A search among indium-doped crystals for a given change in volume per atom

Which of 12 indium-doped crystals has a change in volume per atom of 1.30 %, within 0.10 %? The change in volume per atom is calculated for one candidate at a time, with PBEsol in VASP 6.6.1. The distance to the site's neighbours of every candidate is known from earlier calculations. We list them below.

| candidate | crystal structure | defect | mean distance to neighbours (Å) |
|---|---|---|---|
| Si2GeO6 | C2 | In-doped, cell of 36 atoms | 2.01 |
| MgZnSiO4 | I2_12_12_1 | In-doped, cell of 28 atoms | 2.18 |
| BaSnF6 | R-3 | In-doped, cell of 32 atoms | 2.06 |
| Cu | hcp | In-doped, +1.5% biaxial strain in the (0001) plane, cell of 36 atoms | 2.62 |
| ZrAl3 | I4/mmm | In-doped, cell of 32 atoms | 2.97 |
| MgZnO2 | P3m1 | In-doped, cell of 32 atoms | 2.10 |
| TiFe2Sn | Heusler | In-doped, cell of 32 atoms | 2.60 |
| SiGeO4 | C222_1 | In-doped, cell of 24 atoms | 2.02 |
| La2CuAgSi2 | P-6m2 | In-doped, cell of 24 atoms | 2.53 |
| Si4GeSn | Cm | In-doped, cell of 36 atoms | 2.61 |
| Si7Ge | Amm2 | In-doped, cell of 32 atoms | 2.54 |
| Si3Ge3N8 | Imm2 | In-doped, cell of 28 atoms | 2.14 |

We choose candidates using a trend in earlier results for indium-doped crystals. In these, the change in volume per atom is mostly smaller when the distance to the site's neighbours is larger. In-doped SiGeO4 is the first candidate. It gives 5.40 %. The result is above the target. The next choice is In-doped Cu, with a larger distance to the site's neighbours of 2.62 Å. It gives 0.89 %. By a linear estimate, the target needs a distance to the site's neighbours of about 2.57 Å. Among the remaining crystals, In-doped Si7Ge is closest at 2.54 Å. Its result is 1.37 %. In-doped Si7Ge meets the target with 1.37 %. This took three runs.